### Choosing the pressure that gives MgTiO3 (R-3) its target mean nearest-neighbour distance

Which pressure gives MgTiO3 (R-3) a mean nearest-neighbour distance of 1.894 Å, within 0.001 Å? Runs with PBEsol in VASP 6.6.1 settle this. Calculations can only be run at the following settings: 0, 3, 6 and 9 GPa.

The first run, at 0 GPa, gives 1.901 Å. The value so far is too high. Since pressure usually brings the atoms closer together, the next setting to try is 3 GPa, which gives 1.894 Å. That lies within the tolerance, and the search is complete after two runs.